# The strain along [100] under uniaxial stress that gives Y5Mo2O12 (C2/m) a chosen volume per atom

For Y5Mo2O12 (C2/m), the volume per atom depends on strain along [100] under uniaxial stress. The aim is a value of 12.943 Å³, within 0.010 Å³. The calculations are done with PBEsol in VASP. The settings at which a calculation may be performed are restricted to -1.5, 0, +1.5 and +3 %.

Start at +1.5 %. The result is 13.024 Å³. So far the result was too high. It is known that stretching a crystal usually gives it more volume. That pointed to -1.5 % as the next setting. The run gave 12.870 Å³. A linear estimate from the last two runs points to about -0.1 %. The run at 0 % is the nearest possible. Its value is 12.945 Å³. The target is met within the tolerance. That ends the search after three runs.